The biaxial strain in the (001) plane at which the minimum direct gap of TiSiO4 (Cmmm) equals 2.989 eV within 0.003 eV is sought. Calculations are carried out with GLLB-SC in GPAW 26.7.0. Relaxed structures from PBEsol served as input for the calculations reported here. Only the settings -1.5, -0.75, 0, +0.75 and +1.5 % are available for runs.

The search is started at -0.75 %, where 3.044 eV is found. As the value exceeds the target and the direction of change is not yet known, a further run at +0.75 % is carried out. It yields 2.996 eV. Since the last change brought the value closer but not yet to the target, a run at +1.5 %, beyond the previous setting, is carried out and yields 2.989 eV. With this result inside the tolerance, the search is complete after three runs.

The runs are summarized in the following table in chronological order.

```
strain (%)  minimum direct gap (eV)
-0.75                         3.044
0.75                          2.996
1.5                           2.989
```